The question is at which biaxial strain in the (0001) plane the mean nearest-neighbour distance of AlAs (wurtzite) reaches 2.4209 Å, within 0.0030 Å. This can be answered with calculations using PBE+D2 in Quantum ESPRESSO. Only the following settings can be run: -3, -1.5, 0, +1.5 and +3 %.

A first run at 0 % comes out at 2.4429 Å.

Here it helps to recall that stretching a crystal usually moves its atoms apart. The value is currently too high, so the next run uses −3 % and gives 2.4015 Å.

Fitting a straight line to the last two runs gives roughly −1.6 %. Taking the nearest available setting, −1.5 %, the result is 2.4215 Å.

This result is close enough to 2.4209 Å, and the search ends after three runs.